A maximum zone-centre phonon frequency without LO shift of 267 cm⁻¹, within 50 cm⁻¹, is wanted from one of 9 crystals of space group Amm2. Calculations with PET-MAD-S 1.6 in UPET 0.3.1 test the candidates one after another.

We already have the mean atomic mass for all candidates. The table lists it.

| candidate | mean atomic mass (u) |
|---|---|
| Sc5GaN6 | 32 |
| MgZnH3F | 19 |
| ZrTiGe2 | 71 |
| MgHgH3F | 41 |
| TiNbSi4 | 42 |
| Al3GeB5 | 23 |
| AlGa3Sb2P2 | 68 |
| VMoSi3Ge | 51 |
| Zn3CdSeS3 | 60 |

Among crystals of space group Amm2, those with a higher mean atomic mass mostly have a lower maximum zone-centre phonon frequency without LO shift, according to earlier results. The search follows this.

First comes Al3GeB5, with a result of 943 cm⁻¹. The result exceeds the target, so a higher mean atomic mass is needed. TiNbSi4 has 42 u and gives 459 cm⁻¹. A linear estimate from the last two points gives a mean atomic mass of about 50 u. Of those left, VMoSi3Ge comes nearest, with 51 u. It gives 378 cm⁻¹. With a straight line through the last two results, we expect the target near a mean atomic mass of 63 u. We take Zn3CdSeS3 (60 u) and get 313 cm⁻¹. That matches the target of 267 cm⁻¹. The search ends here.